## Which strain along [010] under uniaxial stress gives Li5PS4Cl2 (Amm2) the wanted minimum direct gap

At which strain along [010] under uniaxial stress does the minimum direct gap of Li5PS4Cl2 (Amm2) come to 2.574 eV, within 0.005 eV? This was answered with rev-vdW-DF2 calculations in CP2K 2026.2. Runs were possible only at -1.5, -0.75, 0, +0.75 and +1.5 %.

Run 1 was made at 0 % and gave 2.629 eV. Since the result was too high and the direction was not yet known, a run at −1.5 % was added. It returned 2.575 eV. The search stopped at −1.5 %, where the result of 2.575 eV met the target.